### Finding the biaxial strain in the (0001) plane that gives WSe2 (P6_3/mmc) the wanted volume per atom

Here the target is a volume per atom of 20.68 Å³ for WSe2 (P6_3/mmc), within 0.06 Å³, and the quantity we vary is the biaxial strain in the (0001) plane. Calculations are done with PBE+D3(BJ) in VASP 6.6.1. Keep in mind that calculations are available only at -1.2, 0, +1.2 and +2.4 %, so the answer has to be one of these settings.

A first run at 0 % gives 19.87 Å³. So far the result is too low. Recall that stretching a crystal usually gives it more volume. Following that, we try +1.2 % next and obtain 20.26 Å³. Fitting a straight line to the last two results suggests +2.5 %. Rounding to the nearest available setting, we run +2.4 % and get 20.65 Å³. The result lies within the tolerance, and we are done.